At which share of Si replaced by Sn does the band gap of SiGe (zinc blende) reach 0.473 eV, within 0.040 eV? Calculations with r2SCAN in VASP answer this. Keep in mind that the crystal can be computed at 0, 25, 50 and 100 % only.

At 100 %, the first calculation gives 0.000 eV. Next comes 50 %, which gives 0.280 eV. It is chosen because the first run, made at the extreme setting, gave a value that was too low, so only settings on the opposite side are left to try.

A linear estimate based on the last two runs gives about 16 %. Running at the nearest setting, 25 %, yields 0.492 eV. The search is therefore complete after three runs, with the result within the tolerance.

The table below lists every run described above, in the order in which it was made.

| share replaced (%) | band gap (eV) |
|---|---|
| 100 | 0.000 |
| 50 | 0.280 |
| 25 | 0.492 |